This section searches 10 crystals that contain gallium for one with a band gap of 1.3 eV to within 0.1 eV, calculating the band gap of each candidate in turn with revPBE in PySCF. The crystal structures were relaxed beforehand with PBE.

The following table gives the mean atomic mass, known beforehand, for every candidate.

| candidate | structure | mean atomic mass (u) |
|---|---|---|
| GaIn5N6 | Pm | 60.66 |
| GaIn5P6 | Pm | 69.14 |
| LiGaO2 | P4/mmm | 27.17 |
| Al2GaInP4 | P-4m2 | 45.30 |
| ScGaInN3 | P3m1 | 45.25 |
| GaIn5As6 | Pm | 91.11 |
| Y3Sc4GaN8 | Pm | 39.27 |
| GaAlSb2 | P-4m2 | 85.06 |
| Al2GaInN4 | P3m1 | 36.82 |
| AlGaAsN | P3m1 | 46.41 |

Earlier results for crystals that contain gallium show that those with a higher mean atomic mass mostly have a smaller band gap. This guides the choice of candidates.

The first candidate is ScGaInN3. Its band gap comes out as 1.0 eV. Too low. Moving to a lower mean atomic mass, Al2GaInN4 (36.82 u) is calculated next and gives 1.3 eV. With a deviation from 1.3 eV inside the tolerance, this crystal is the one sought.